# Mean nearest-neighbour distance of HgTe (zinc blende) as a function of biaxial strain in the (110) plane

The question is which biaxial strain in the (110) plane brings the mean nearest-neighbour distance of HgTe (zinc blende) to 2.7696 Å, with a tolerance of 0.0020 Å. It is answered with Stillinger-Weber calculations in LAMMPS. Results can be obtained for -3, -2, -1 and 0 %, and for no setting in between or beyond.

At -3 %, the first calculation gives 2.7561 Å.

So far the result is too low. It is known that stretching a crystal usually moves its atoms apart. This points to -2 % as the next setting, and it gives 2.7693 Å. With this result the target of 2.7696 Å is met within the tolerance, after two runs in total.